The question for Ba3WS6 (Fm-3m) is at which pressure its lattice parameter a reaches 10.381 Å, within 0.020 Å. We are answering it with PET-MAD-S 1.6 calculations in UPET. Runs are only possible at 0, 1.5, 3, 4.5 and 6 GPa.

We started at 0 GPa and got 10.500 Å.

So far the result is too high. Since pressure usually shortens the lattice parameters, we moved to 1.5 GPa next, and that gave 10.411 Å.

Right direction, not far enough yet. Going on to 3 GPa, we get 10.332 Å.

Between the neighbouring settings 1.5 GPa and 3 GPa lies the target of 10.381 Å, and neither result lands within the tolerance. The nearest is 1.5 GPa at 10.411 Å. For reference, a straight line through both results hits 10.381 Å at about 2.1 GPa.